This search looks for the biaxial strain in the (110) plane that gives SnO2 (rutile) a mean nearest-neighbour distance of 2.0086 Å, within 0.0020 Å. All runs use LDA in CP2K 2026.2. Only a fixed set of settings is available for runs, namely -2, -1, 0, +1 and +2 %.

Our first run is at 0 %, with a result of 2.0377 Å. Given that stretching a crystal usually moves its atoms apart, and with the last value too high, the search moves on to -1 %. That run gives 2.0255 Å. The last two runs, joined by a straight line, point to about -2.4 %. So we take -2 %, the closest available setting, which gives 2.0089 Å. This falls inside the tolerance, so the search is finished.